Task: set the share of Sr replaced by Ca so that the mean nearest-neighbour distance of Sr3PbO (Pm-3m) is 2.600 Å, within 0.009 Å. Method: PBEsol. Program: GPAW. The available settings are 0, 33.3, 66.7 and 100 %. No other setting can be run.

At 66.7 %, the first run gives 2.651 Å. The value so far is too high. A second run follows at 0 %, to see which way to go. Result: 2.774 Å. A straight line through the last two runs reaches the target at about 94 %. The nearest available setting is 100 %. It gives 2.602 Å. The target 2.600 Å is met within the tolerance. The search ends here.